Calculations with PBE in the unnamed code, one candidate at a time, are used to find which of 10 films with (100) faces that contain sulfur has a work function of 4.926 eV, within 0.060 eV.

We start from known values. The mean nearest-neighbour distance of each candidate has been calculated before, and the table shows the results.

```
candidate,crystal structure,film,mean nearest-neighbour distance (Å)
V2SO3(100),–,"9 Å, S at the surface",1.92
Ir5S2O8(100),–,"11 Å, S at the surface",2.01
CoMo2S4(100),C2/m,11.3 Å,2.28
SnPb4S5(100),I4/mmm,6.3 Å,2.75
Ru3W3S2O10(100),–,"10 Å, S at the surface",1.98
ZnCu2PbS4(100),I-4,11.1 Å,2.29
La2NiS4(100),I4/mmm,7.0 Å,2.53
CaMn5S6(100),C2/m,16.6 Å,2.50
Ti2SeS(100),Imm2,5.0 Å,2.47
Ir2SO3(100),–,"9 Å, S at the surface",2.01
```

For films with (100) faces that contain sulfur, earlier results suggest that the work function tends to be smaller when the mean nearest-neighbour distance is larger. We let this guide the search.

Starting with V2SO3(100), we find a work function of 5.886 eV. Too high. We therefore choose ZnCu2PbS4(100), whose mean nearest-neighbour distance is larger (2.29 Å), and find 4.974 eV. The result fits the target of 4.926 eV, so this is the crystal we wanted. In all, the search took two runs.